We want to find the biaxial strain in the (0001) plane at which the density of HfSe2 (CdI2 type) reaches 8.040 g/cm³, within 0.030 g/cm³. To answer this, we run optB86b-vdW calculations in VASP. We are restricted here to a fixed set of settings, namely -4.5, -3, -1.5 and 0 %.

Our starting point is 0 %. There the result is 7.493 g/cm³. We know that stretching a crystal usually lowers its density. With the current value too low, this points to -1.5 % as the next setting, and the run there gives 7.675 g/cm³.

A linear estimate from the last two runs points to about -4.5 %. The nearest setting we can use is -4.5 %, and it gives 8.054 g/cm³. Since this falls within the tolerance, the search ends after three runs.